The goal is a lattice parameter b of 5.6790 Å for Cu3Ag3Sn2 (Pmm2), within 0.0100 Å. The setting varied is the pressure. Calculations use AM05 in SIESTA 5.4.2. Calculations are restricted to the settings 0, 2.5, 5 and 10 GPa.

The first run is at 5 GPa. It gives 5.7114 Å. The value so far is too high. Since pressure usually shortens the lattice parameters, the next setting is taken from the side this points to. That setting is 10 GPa. It gives 5.6443 Å. No available setting meets the tolerance. The neighbouring settings 5 GPa and 10 GPa give results on either side of 5.6790 Å. Of the two, 5 GPa comes closest, with 5.7114 Å. Linear interpolation places the target near 7.4 GPa.